# Finding the pressure at which ZrTiS4 (P-4m2) reaches a target lattice parameter c

We sought the pressure at which the lattice parameter c of ZrTiS4 (P-4m2) reaches 6.0390 Å, within 0.0070 Å, using PBEsol calculations in VASP 6.6.1. Runs can be carried out only at 0, 2, 4, 6 and 8 GPa, with no intermediate settings.

Starting at 0 GPa, we obtain 6.1848 Å. With the current value too high, the choice of the next setting follows from the fact that pressure usually shortens the lattice parameters. Accordingly, 2 GPa is calculated next and yields 6.1364 Å. From a straight line through the last two points, the target should lie at roughly 6.0 GPa. The run at 6 GPa, the nearest setting available, yields 6.0547 Å. The value approaches the target but does not yet reach it. Going further, to 8 GPa, gives 6.0196 Å. Neither 6 GPa nor 8 GPa, which are adjacent among the available settings, brings the result within the tolerance, even though the target of 6.0390 Å lies between their results. The closest is 6 GPa, with 6.0547 Å. On a straight line between the two results, the target would be reached at about 6.9 GPa.